Among 9 crystals that contain palladium, we look for a degree of spin polarisation near the Fermi level of 58.2 %, within 0.7 %. The degree of spin polarisation near the Fermi level of each candidate is calculated in turn, with LDA in SIESTA 5.4.2.

For each candidate, the volume per atom is known from previous calculations. We list these values first.

```
candidate           volume per atom (Å³)
FePd (R-3m)                        12.84
FeNiPd2 (P2/m)                     12.59
Ni3Pd (Cu3Au type)                 11.06
InCoCuPd (F-43m)                   13.55
CoNiPd2 (P3m1)                     12.35
Ni3Pd (Pmm2)                       11.25
NiPd3 (Cu3Au type)                 13.23
CoNi2Pd (R3m)                      11.23
Ni2PdPt (R3m)                      12.51
```

For crystals that contain palladium, earlier results give a useful rule: the volume per atom and the degree of spin polarisation near the Fermi level mostly move in opposite directions, so a larger volume per atom points to a lower degree of spin polarisation near the Fermi level. We let this guide the search.

We begin with Ni2PdPt, which gives 60.9 %.

The result is above the target, so the next candidate should have a larger volume per atom. We take FeNiPd2, whose volume per atom is 12.59 Å³, and get 69.8 %.

Here the rule of thumb fails: FeNiPd2 takes us further from the target. The volume per atom alone does not decide the result, but we continue. To bring the result down, we pick a crystal with a larger volume per atom, namely InCoCuPd at 13.55 Å³. The calculation gives 58.3 %.

So this crystal fits the target within the tolerance, and we stop here.